Given 11 crystals that contain cadmium, we look for one whose band gap equals 1.59 eV within 0.09 eV, calculating candidates one by one with r2SCANh in the unnamed code. Structural relaxation was carried out separately, with PBE, prior to these calculations.

Each candidate's mean atomic mass, known in advance, is given below.

| candidate | structure | mean atomic mass (u) |
|---|---|---|
| ZnCdCu2F8 | I422 | 38 |
| CdS | wurtzite | 72 |
| CdTe | wurtzite | 120 |
| ZnCdCu2F8 | Cccm | 38 |
| ZnCdCu2F8 | Cmme | 38 |
| Mg2ZnCdTe4 | Cm | 92 |
| Mg2ZnCdO4 | Cm | 36 |
| Cd4SeS3 | P3m1 | 78 |
| CdSe | wurtzite | 96 |
| Mg2ZnCdSe4 | Cm | 68 |
| Mg2ZnCdS4 | Cm | 44 |

In earlier results for crystals that contain cadmium, crystals with a higher mean atomic mass mostly have a smaller band gap. This rule, which applies to crystals that contain cadmium, directs the search. A first calculation, for ZnCdCu2F8 (Cccm), yields a band gap of 3.77 eV. The value exceeds the target, so the choice moves to a higher mean atomic mass. CdSe (96 u) gives 1.57 eV. The search therefore ends with this crystal.